Calculations with LDA, performed in CP2K 2026.2, are used to find the biaxial strain in the (0001) plane at which TeSe (P3_221) has a strain normal to the plane of −0.6 %, allowing a deviation of 0.1 %. Calculations are available only at the settings -1.6, -0.8, +0.8 and +1.6 %.

The first run, at −0.8 %, gives 0.6 %.

The value so far is too high. Since a crystal that is stretched in a plane usually gets thinner across it, the next run used +0.8 %, which gave −0.6 %.

This meets the target of −0.6 % within the tolerance, and the search concludes after two runs.